The search described here concerns the strain along [0001] under uniaxial stress at which the band gap of ZnHgS2 (P3m1) attains 0.30 eV, allowing a deviation of 0.01 eV. It relies on calculations with PBEsol, run in FLEUR. The crystal structures used in these calculations had previously been relaxed with PBE. Results can be obtained at -1.6, -0.8, 0, +0.8 and +1.6 %, and at no other settings.

A first calculation is carried out at 0 % and returns 0.26 eV.

The result lies below the target. Since one run alone does not show which way to go, a further calculation follows at +1.6 %. It yields 0.19 eV.

The last two runs, joined by a straight line, indicate the target at roughly −0.91 %. The closest setting that can be used is −0.8 %, where the result is 0.30 eV.

The result is therefore close enough to the target of 0.30 eV, and the search ends after three runs.